### Finding a wanted band gap among crystals of space group Pnma

Target: a band gap of 2.133 eV, within 0.200 eV. The candidates are 15 crystals of space group Pnma. Their band gap is calculated one by one with PBE in CP2K.

Each candidate already has a calculated formation energy. The values are as follows.

\begin{tabular}{lr}
\hline
candidate & formation energy (eV/atom) \\
\hline
PbZrO3 & -2.48 \\
Al2SnO5 & -2.30 \\
RhGe & -0.50 \\
LaInO3 & -2.43 \\
CsSnI3 & -1.10 \\
Al2SiO5 & -2.90 \\
NbMnP & -0.83 \\
LaLuO3 & -3.45 \\
ZnSiO3 & -1.97 \\
NbPdSi & -0.68 \\
IrSi & -0.62 \\
Al2GeO5 & -2.43 \\
MnP & -0.61 \\
Li2HClO & -1.69 \\
LiTaO3 & -2.68 \\
\hline
\end{tabular}

The candidates are crystals of space group Pnma. For such crystals of space group Pnma, earlier results link a higher formation energy with a smaller band gap in most cases. The choice relies on this link.

1. The first candidate is NbPdSi. Its band gap comes out at 0.000 eV.
2. The result is below the target. So a crystal with a lower formation energy comes next: Li2HClO, at −1.69 eV/atom. It yields 5.137 eV.
3. A linear estimate from the last two results points to a formation energy near −1.10 eV/atom. The closest candidate left is CsSnI3, with −1.10 eV/atom. Its result is 2.079 eV.

It matches the target of 2.133 eV. The search stops after three runs.